The pressure at which the lattice parameter b of TiV3O8 (P2/m) reaches 2.979 Å within 0.002 Å is sought. It is determined by PET-OMat-S calculations with UPET 0.3.1. Runs are restricted to 0, 5, 10 and 15 GPa, and no other settings can be used.

A first run is made at 0 GPa, giving 3.012 Å. It is known that pressure usually shortens the lattice parameters. With the current value too high, 5 GPa was therefore chosen next, and 2.995 Å was obtained. A straight line through the last two runs reaches the target at about 9.7 GPa. The nearest available setting is 10 GPa, which gives 2.978 Å. With this, 2.979 Å is matched within the tolerance after three runs, and the search is closed.

All runs described above are listed below in the order in which they were made.

| pressure (GPa) | b (Å) |
|---|---|
| 0 | 3.012 |
| 5 | 2.995 |
| 10 | 2.978 |